Matching a target density within crystals that contain hafnium

Among 10 crystals that contain hafnium, we look for a density of 9.603 g/cm³, within 0.200 g/cm³, and run PBEsol in VASP 6.6.1 on one candidate at a time. For every candidate, we know the mean atomic mass in advance, as the table shows.

| candidate | structure | mean atomic mass (u) |
|---|---|---|
| Hf2GeN4 | R3m | 69 |
| ZrHfSnPbO6 | F-43m | 69 |
| Hf3Ti2W3C4 | P3m1 | 103 |
| Hf3TaC4 | Pm-3m | 96 |
| HfTi2NbO8 | P422 | 41 |
| Hf2N2O | P2/c | 80 |
| HfTi7N8 | P2/m | 39 |
| Sr4MgHf3O10 | I-4m2 | 59 |
| HfC | P3m1 | 95 |
| HfSn3O8 | C222 | 55 |

The search draws on earlier results for crystals that contain hafnium, in which the density is mostly higher where the mean atomic mass is higher.

The search starts with Sr4MgHf3O10 and yields 5.972 g/cm³.

The result falls short of the target. We therefore pick HfC, whose mean atomic mass is higher at 95 u, and obtain 10.292 g/cm³.

The result exceeds the target. We therefore pick Hf2N2O, whose mean atomic mass is lower at 80 u, and obtain 10.882 g/cm³.

The rule of thumb fails for Hf2N2O, whose result moves away from the target, showing that the mean atomic mass does not settle everything. The search proceeds. Since the value lies above the target, we choose a lower mean atomic mass and calculate Hf2GeN4 (69 u), which gives 9.520 g/cm³.

The calculation on Hf2GeN4 gives 9.520 g/cm³, which meets the target of 9.603 g/cm³. The search ends after four runs.